Among 14 crystals of space group P4/mmm that contain oxygen, we seek one with a volume per atom of 13.222 Å³ within 0.100 Å³. The volume per atom is calculated for one candidate at a time with PBEsol in VASP. The table below lists the previously known mean atomic mass of each candidate.

| candidate | mean atomic mass (u) |
|---|---|
| CrReO6 | 41.77 |
| SrFeSiO2 | 40.71 |
| SrCrO2 | 42.90 |
| La2MgSnO6 | 51.68 |
| Sc2TiAlO6 | 26.08 |
| Ga3ClO4 | 38.58 |
| SrCaMo2O6 | 41.56 |
| Mg2ZnGeO4 | 31.33 |
| BaNb2PbO6 | 62.63 |
| La2TiInO6 | 53.65 |
| Zn2AgH3O | 36.81 |
| Zr2AuAsO6 | 55.03 |
| K3Ta2NbO9 | 47.74 |
| Li2TaNbO6 | 38.37 |

Among crystals of space group P4/mmm that contain oxygen, previous calculations indicate that a higher mean atomic mass generally accompanies a larger volume per atom, and the selection is made accordingly.

The initial candidate, La2MgSnO6, returns a volume per atom of 12.640 Å³. The value lies below the target. The next candidate, La2TiInO6, has a higher mean atomic mass of 53.65 u and gives 13.011 Å³. With the result too low, Zr2AuAsO6 is selected for its higher mean atomic mass (55.03 u). Its calculated value is 13.128 Å³. Accordingly, this is the crystal in question, and the search ends here.